# Identification of a crystal with a prescribed longitudinal speed of sound among crystals of space group P-4m2

A longitudinal speed of sound of 7.80 km/s, within 0.20 km/s, is sought among 10 crystals of space group P-4m2. For this purpose, the candidates are calculated individually with UPET 0.3.1 at the PET-OMAD-S level.

The table below summarizes the mean atomic mass of each candidate, which does not need to be calculated.

```
candidate    mean atomic mass (u)
Al2W5Mo                     133.6
ScAl2Ga3N6                   32.7
HgCdTe2                     142.1
GaAlP2                       39.7
In3CuSb2S2                   89.5
In3CuSb2Se2                 101.2
B2PN                         16.7
In3CuSb2Te2                 113.3
KNaHgTe2                    103.6
ZnBeSe2                      58.1
```

In earlier results for crystals of space group P-4m2, the mean atomic mass and the longitudinal speed of sound mostly change in opposite directions. This relation, limited to crystals of space group P-4m2, served as a guide in the search.

The first candidate is HgCdTe2, for which a longitudinal speed of sound of 2.81 km/s is obtained.

Since the value is too low, the search moves to a lower mean atomic mass. For ZnBeSe2, with 58.1 u, 4.92 km/s is obtained.

A crystal with a lower mean atomic mass is required because the result lies below the target. B2PN, with a mean atomic mass of 16.7 u, is calculated next and gives 12.18 km/s.

A straight line through the last two results places the target at a mean atomic mass of about 41.7 u. Of the remaining candidates, GaAlP2 (39.7 u) comes closest and gives 6.54 km/s.

Based on a straight line through the last two values, the target lies at a mean atomic mass of approximately 34.6 u. The closest candidate not yet calculated is ScAl2Ga3N6, at 32.7 u, and its result is 7.74 km/s.

As this value lies within the tolerance of the target, the search among the crystals was concluded with this candidate.